Finding the biaxial strain in the (001) plane that gives SnSiO4 (Pmn2_1) a chosen minimum direct gap

This section looks for the biaxial strain in the (001) plane that gives SnSiO4 (Pmn2_1) a minimum direct gap of 1.681 eV, allowing a tolerance of 0.010 eV. The calculations were carried out with PBE in VASP. The calculations were limited to the settings -1, -0.5, 0, +0.5 and +1 %. Any answer therefore refers to one of these values rather than to a point in between.

A first run was made at -0.5 %, and the result is 1.767 eV. The result is too high, and a second point is needed to know which way to go. At -1 % the value is 1.824 eV. The value moved away from the target, so 0 %, on the opposite side, was tried next and gives 1.709 eV. The value moved towards the target without reaching it, so +0.5 % was tried next and gives 1.651 eV. None of the available settings met the tolerance. The target, 1.681 eV, lies between the results for 0 % and +0.5 %, two neighbouring settings, and 0 % comes closest with 1.709 eV. Drawing a straight line between the two results gives an estimate of about +0.24 % for the target.